Search among crystals that contain sulfur for a set refractive index

Among 12 crystals that contain sulfur, we look for a refractive index of 2.714 within 0.030, calculating one candidate after another with PBE in VASP 6.6.1.

Earlier calculations give the band gap of each candidate:

<table>
<tr><th>candidate</th><th>structure</th><th>band gap (eV)</th></tr>
<tr><td>NbCu3Se3S</td><td>R3m</td><td>1.396</td></tr>
<tr><td>Ba4SeS3</td><td>Pm-3m</td><td>2.167</td></tr>
<tr><td>Na8SO3</td><td>Pm-3m</td><td>1.744</td></tr>
<tr><td>ZrAsPS6</td><td>Pm</td><td>1.192</td></tr>
<tr><td>ZnBeS2</td><td>P-4m2</td><td>3.179</td></tr>
<tr><td>Rb8SeS3</td><td>Pm-3m</td><td>1.897</td></tr>
<tr><td>Cs2Al2S3O</td><td>R-3m</td><td>2.324</td></tr>
<tr><td>LiInS2</td><td>I-42d</td><td>2.167</td></tr>
<tr><td>Mg2ZnCdS4</td><td>P4mm</td><td>0.628</td></tr>
<tr><td>Li4GeS4</td><td>Cmcm</td><td>2.058</td></tr>
<tr><td>Mg2ZnS3</td><td>P-3m1</td><td>1.556</td></tr>
<tr><td>CsLiSO4</td><td>P6_3</td><td>5.422</td></tr>
</table>

Candidates are chosen using a trend seen in earlier results for crystals that contain sulfur. Those with a larger band gap mostly show a lower refractive index. First, ZnBeS2: the result is 2.365. The result falls short of the target. We move to a smaller band gap and take Ba4SeS3 (2.167 eV), which yields 2.208. Contrary to the rule of thumb, the result for Ba4SeS3 is further from the target. So the band gap does not fully determine the outcome. The search goes on. Since the value is below the target, we turn to Mg2ZnCdS4, with a smaller band gap of 0.628 eV. It returns 2.700. With this, the crystal that was looked for is found.